Sought: the biaxial strain in the (0001) plane at which Ti2Nb3N5 (P-6m2) has a density of 7.12 g/cm³, within 0.01 g/cm³. Calculations with MACE-MPA-0 in MACE 0.3.16. Of all settings, only -0.8, 0, +0.8 and +1.6 % can be used for runs.

First run at +1.6 % gives 6.87 g/cm³.
The result is too low, and stretching a crystal usually lowers its density. The search therefore continues with +0.8 %, giving 6.95 g/cm³.
A straight line through the last two results points to about −0.90 %. The nearest setting, −0.8 %, gives 7.12 g/cm³.
That matches 7.12 g/cm³ within tolerance, and the search stops here, after three runs.

All runs, in the order made:

| strain (%) | density (g/cm³) |
|---|---|
| 1.6 | 6.87 |
| 0.8 | 6.95 |
| −0.8 | 7.12 |